The task is to locate the biaxial strain in the (001) plane for which the mean nearest-neighbour distance of TaCu3S4 (P-43m) equals 2.3392 Å, with a tolerance of 0.0005 Å. All runs use vdW-DF-cx in SIESTA. Runs can be carried out at -1.6, -0.8, 0, +0.8 and +1.6 %, and at no other settings.

The search begins at +0.8 %, where the result is 2.3381 Å. It is known that stretching a crystal usually moves its atoms apart. With the current value too low, the search therefore continues at +1.6 %, where the result is 2.3405 Å. The target 2.3392 Å falls between the results for +0.8 % and +1.6 %, which are adjacent settings. Both miss the tolerance. Closest: +0.8 %, at 2.3381 Å. A straight line between the two results crosses the target near +1.17 %.